**Finding a crystal with a wanted maximum zone-centre phonon frequency without LO shift among crystals that contain chromium**

The aim is to find, among 14 crystals that contain chromium, a crystal whose maximum zone-centre phonon frequency without LO shift is 461.01 cm⁻¹ within 20.00 cm⁻¹. Each candidate is calculated in turn with MACE-MPA-0 in MACE.

The following values of mean nearest-neighbour distance for the candidates come from earlier calculations.

| candidate | structure | mean nearest-neighbour distance (Å) |
|---|---|---|
| Nb3CrN4 | C2/m | 2.14 |
| ZrHf2CrN4 | Pmm2 | 2.19 |
| NbCrSe4 | Cmmm | 2.50 |
| Ta2CrCN2 | Imm2 | 2.07 |
| Cr2GaAuO4 | C2/m | 2.06 |
| NbCrSiC | P4/mmm | 2.26 |
| CrNi2B3 | Amm2 | 1.95 |
| ZrCr2 | cubic Laves | 2.68 |
| ScCrO3 | R32 | 2.05 |
| CrGaO3 | R3c | 1.95 |
| HfVCrN3 | I4mm | 2.01 |
| Ta3Cr5 | P4/mmm | 2.60 |
| CrAlFeSb | P2_1 | 2.53 |
| CrMo2N3 | P-3m1 | 2.12 |

For crystals that contain chromium, earlier results show that the maximum zone-centre phonon frequency without LO shift is mostly lower when the mean nearest-neighbour distance is larger, so the next candidate is chosen with that in mind. Nb3CrN4 comes first. Its maximum zone-centre phonon frequency without LO shift is 486.05 cm⁻¹. That is too high, so a crystal with a larger mean nearest-neighbour distance comes next: ZrHf2CrN4, with 2.19 Å. It gives 534.43 cm⁻¹. With ZrHf2CrN4, the result moves away from the target despite its mean nearest-neighbour distance. The rule of thumb is only a guide, and the search continues. Since the value is too high, NbCrSiC follows, with its larger mean nearest-neighbour distance of 2.26 Å. The result is 462.95 cm⁻¹. Its result matches the target of 461.01 cm⁻¹ within the tolerance, and the search stops after three runs.